## Biaxial strain in the (001) plane required for a target mean nearest-neighbour distance in Si4SnC (Imm2)

Calculations with LDA, carried out in CP2K 2026.2, were used to determine the biaxial strain in the (001) plane at which the mean nearest-neighbour distance of Si4SnC (Imm2) equals 2.171 Å within 0.002 Å. Results exist for the settings -3.6, -2.4, -1.2 and 0 % only. Intermediate settings were not computed.

At −3.6 %, the initial calculation yields 2.146 Å. As stretching a crystal usually moves its atoms apart, and the value obtained so far was too low, the search continued with −1.2 %. The result was 2.170 Å. This is within the tolerance, and the search ends here.